### Search over pressure for a given density of La2AuSi3Ge3 (Amm2)

For La2AuSi3Ge3 (Amm2), we look for the pressure at which the density equals 6.63 g/cm³ within a tolerance of 0.02 g/cm³. The answer is found by running PBE calculations in SIESTA at several settings. Because runs are possible only at 0, 1, 2 and 4 GPa, any setting outside this list lies beyond what the data set can address.

The first run, at 0 GPa, gives 6.45 g/cm³.

The result up to here was too low. Given that pressure raises the density, the appropriate next setting was 1 GPa, and it gave 6.54 g/cm³.

Drawing a straight line through the two most recent results puts the target at about 2.0 GPa. The closest setting that can be used is 2 GPa, which gives 6.62 g/cm³.

That result lies close enough to the target of 6.63 g/cm³, and no further runs were needed.